### Screening crystals that contain calcium by Young's modulus

The task: find one of 12 crystals that contain calcium whose Young's modulus is 213 GPa, within 7 GPa. We calculate candidates one by one with PBEsol in the unnamed code.

Earlier work gives us the formation energy for all candidates. The table collects them.

| candidate | structure | formation energy (eV/atom) |
|---|---|---|
| CaFeO2 | P4/mmm | -2.08 |
| Ca4As2O | I4/mmm | -1.76 |
| CaCu2SnSe3S | Cm | -0.65 |
| SrCaSn2O6 | P4/mmm | -2.21 |
| SrCaAu4O8 | I-4 | -1.17 |
| CaGe3Se2S2 | P4/mmm | -0.68 |
| Ca3VSe4 | Pm-3m | -1.53 |
| CaPbH4 | Pmn2_1 | -0.09 |
| CaMg2ZnCd2S6 | Cm | -1.12 |
| CaMg3Se4 | Cm | -1.33 |
| CaSn3Se2S2 | P4/mmm | -0.86 |
| CaPb3Se2S2 | P4/mmm | -0.93 |

The choice follows a trend from earlier results for crystals that contain calcium: a higher formation energy mostly comes with a lower Young's modulus.

First we calculate CaPbH4. We get 46 GPa. This is too low. So we pick a crystal with a lower formation energy: Ca3VSe4, with -1.53 eV/atom. It gives 92 GPa. The value falls short. We choose CaFeO2, whose formation energy of -2.08 eV/atom is lower. The calculation yields 210 GPa. That matches the target of 213 GPa, and we stop here after three runs.